Screening point defects in crystals that contain oxygen for a target maximum gap near the Fermi level

Aim: find which of 9 point defects in crystals that contain oxygen has a maximum gap near the Fermi level of 1.1 eV, within 0.1 eV. The maximum gap near the Fermi level is calculated with PBE+D3(BJ) in Quantum ESPRESSO, one candidate at a time. The distance to the site's neighbours of every candidate is known from earlier calculations:

```
candidate	crystal structure	defect	mean distance to neighbours (Å)
CdH2O2	P-3m1	Bi-doped, cell of 45 atoms	2.3914
ZnSn7O8	Pmm2	6.25% N	2.1967
SeO2	Pmc2_1	N-doped, cell of 24 atoms	1.7356
HgO	Pnma	Cl-doped, cell of 32 atoms	2.4612
Sb2O5	Cmcm	F-doped, cell of 42 atoms	2.3183
Sr4Sb2O	I4/mmm	25% Bi	2.6087
SnO	Pmn2_1	12.5% Bi	2.2168
ZnSn3O4	I4mm	8.33% Sb	2.1258
Mg3Zn2CdO6	P3m1	16.7% N	2.1355
```

Earlier data on point defects in crystals that contain oxygen: distance to the site's neighbours and maximum gap near the Fermi level mostly move in opposite directions. So a larger distance to the site's neighbours points to a smaller maximum gap near the Fermi level. This guides the selection.

1. Run 1 is for ZnSn7O8 with 6.25% N. It gives 0.4 eV.
2. This is too low. The next choice is Mg3Zn2CdO6 with 16.7% N, whose distance to the site's neighbours is smaller, at 2.1355 Å. It gives 0.5 eV.
3. A straight line through the last two results puts the target at a distance to the site's neighbours of about 1.7683 Å. Of the candidates left, N-doped SeO2 comes nearest with 1.7356 Å, and it gives 2.3 eV.
4. Above the target. Next candidate: ZnSn3O4 with 8.33% Sb, with a larger distance to the site's neighbours of 2.1258 Å. Result: 1.1 eV.

This crystal is the one sought. The search ends.